Aim: among 13 crystals that contain magnesium, find one with an elastic constant C13 of 128.0 GPa, within 4.0 GPa. Candidates are calculated one by one with PET-MAD-S 1.6 in UPET 0.3.1. The table lists the mean nearest-neighbour distance for each candidate, taken from earlier calculations.

| candidate | structure | mean nearest-neighbour distance (Å) |
|---|---|---|
| MgZnCd4S6 | P3m1 | 2.4664 |
| MgCuPCl | I-4m2 | 2.4712 |
| MgTiO3 | R-3 | 1.9011 |
| MgSi2GeN4 | I-4 | 1.8577 |
| MgZn2BeS4 | R3m | 2.2602 |
| MgHgS2 | P4/mmm | 2.6909 |
| MgCuSe2 | P-6m2 | 2.5309 |
| Na4MgTe2Br2 | I4/mmm | 2.8341 |
| Li2MgCd | P6_3/mmc | 2.7405 |
| MgGeSn2N4 | I-4 | 1.9950 |
| MgHg4S5 | I-4m2 | 2.5350 |
| Mg2Cd2Te3Se | R3m | 2.7294 |
| Mg3P2 | P-3m1 | 2.5837 |

Earlier results suggest a rule for crystals that contain magnesium. Those with a larger mean nearest-neighbour distance mostly show a lower elastic constant C13, and the next candidate is picked accordingly.

For MgZnCd4S6, the first candidate, the elastic constant C13 is 45.4 GPa. That is too low, so next comes a crystal with a smaller mean nearest-neighbour distance: MgSi2GeN4, at 1.8577 Å. It gives 130.3 GPa. This is the crystal that was looked for, so the search ends here.